At which pressure does the density of states near the Fermi level of Rh (fcc) reach 1.266 states/eV per atom, within 0.007 states/eV per atom? I answer this with LDA calculations in Elk. The geometries come from a prior relaxation carried out with r2SCAN. Runs are possible at 0, 5, 10 and 15 GPa, and at no settings outside this list.

The first run, at 15 GPa, gives 1.220 states/eV per atom. Because the first run, at the end of the range, gave a value that was too low, I could only move in one direction. I chose 10 GPa and obtained 1.252 states/eV per atom. The change helped but not enough. Going on to 5 GPa, I get 1.287 states/eV per atom. This search found no setting within the tolerance. The target, 1.266 states/eV per atom, lies between the results of the neighbours 5 GPa and 10 GPa. I keep 10 GPa as the closest, with 1.252 states/eV per atom, and a linear estimate between the two gives about 8.0 GPa.